So here's the problem: of 11 films with (100) faces, which one has an ionisation energy of 6.28 eV, to within 0.10 eV? We'll compute the ionisation energy one candidate at a time, with HSE06@PBE in GPAW. The structures weren't relaxed again. They had been relaxed with r2SCAN before. So before starting, here is the band gap of each candidate, as found in earlier calculations.

| candidate | crystal structure | film | band gap (eV) |
|---|---|---|---|
| Al2BAsP2(100) | I-4m2 | 3.6 Å | 2.5 |
| ZrGeO4(100) | Cmmm | 13.1 Å | 2.8 |
| Li2GePbS4(100) | I-42m | 6.5 Å | 2.8 |
| AlGa4P5(100) | Imm2 | 3.9 Å | 2.7 |
| Li2GeO3(100) | Cmc2_1 | 14.5 Å | 5.6 |
| ZrHfS4(100) | I-4m2 | 7.6 Å | 1.9 |
| GeSnO4(100) | I-4m2 | 5.8 Å | 3.0 |
| CaZnBiF(100) | P4/nmm | 8.4 Å | 0.6 |
| ZrSO(100) | P4/nmm | 3.6 Å | 3.3 |
| Mg2SeS(100) | Pmmn | 5.6 Å | 1.4 |
| Ga2O3(100) | C2/m | 17.9 Å | 3.9 |

The choice is guided by earlier results for films with (100) faces, in which a larger band gap mostly came with a higher ionisation energy.

Let's begin with Li2GeO3(100). Its ionisation energy is 7.50 eV. The value is above the target, so we move to Ga2O3(100), with its smaller band gap of 3.9 eV. It gives 8.33 eV. The rule of thumb doesn't hold for Ga2O3(100): the result got further from the target, so other things matter besides the band gap. Since that's too high, we look for a smaller band gap. For Al2BAsP2(100) the band gap is 2.5 eV, and the result is 5.63 eV. The value is below the target, so we move to ZrGeO4(100), with its larger band gap of 2.8 eV. It gives 8.98 eV. We're over the target, so the next candidate should have a smaller band gap. AlGa4P5(100) has 2.7 eV, and it comes out at 6.18 eV. This result falls within the tolerance, which makes this crystal the one being looked for.